Target: a strain normal to the plane of 1.4 % ± 0.3 % for HfTi2WO8 (Pmm2). Setting varied: biaxial strain in the (001) plane. Method: PBEsol, run in the unnamed code. Only the settings -1.5, -0.75, +0.75 and +1.5 % are available for runs.

The search starts at +0.75 %, which gives -1.3 %. The result so far is too low. As a crystal that is stretched in a plane usually gets thinner across it, the search moves to -1.5 %, which yields 2.6 %. A straight line through the last two runs reaches the target at about -0.81 %. The nearest available setting is -0.75 %, which gives 1.3 %. This lies within the tolerance of the target, so no further run is needed. Total: three runs.